This search looks for an effective hole mass of 0.493 mₑ, within 0.060 mₑ, among 13 crystals that contain indium. Each candidate is calculated in turn with HSE06 in VASP. The following table lists the minimum direct gap of every candidate from earlier calculations.

```
candidate,structure,minimum direct gap (eV)
Na2InH4O4F,P4/nmm,5.133
Na2InH4BrO4,P4/nmm,4.784
Na2InH4IO4,P4/nmm,4.416
InHgPSe,R3m,0.635
AlInP2,P3m1,2.466
GaIn6Sb7,R3,0.336
In3Os,P4_2/mnm,1.267
NaInSe2,I-42d,2.428
In2S3,R-3c,1.711
In2Ag2TeSe3,C2,0.960
NaInS2,I-42d,3.124
InSiCN,P3m1,2.724
ScInS2,R-3m,2.191
```

The choice of candidates follows a trend in earlier results for crystals that contain indium. There, a larger minimum direct gap mostly comes with a larger effective hole mass.

The search begins with In2S3. Its effective hole mass is 0.666 mₑ.

Since the value is above the target, we try In3Os, with a smaller minimum direct gap of 1.267 eV. This gives 0.462 mₑ.

This crystal is therefore the one sought, and the search ends.